# A search among crystals of space group P6/mmm for a given density

We search 13 crystals of space group P6/mmm for a density of 4.337 g/cm³. The tolerance is 0.300 g/cm³. Candidates are calculated one after the other with PBE in VASP.

The table lists the mean atomic mass of each candidate, which is already known.

| candidate | mean atomic mass (u) |
|---|---|
| Ti4H | 38.50 |
| Ta2AlN3 | 71.82 |
| Li2Zn3S | 40.35 |
| BP2 | 24.25 |
| TaI | 153.93 |
| Ge3Te2S | 84.19 |
| SiB3 | 15.13 |
| GaAs4 | 73.88 |
| NaS6 | 30.76 |
| Rb3LuBe2 | 74.90 |
| Be5Ir | 39.55 |
| Li3Si5P | 21.36 |
| Nb2SnSe | 95.87 |

Among crystals of space group P6/mmm, those with a higher mean atomic mass mostly have a higher density, according to earlier results. The search uses this trend.

A first calculation, for Nb2SnSe, gives 5.917 g/cm³. Since the value is too high, we try GaAs4. Its mean atomic mass of 73.88 u is lower. The result is 4.352 g/cm³. The tolerance is met. The search is complete after two runs.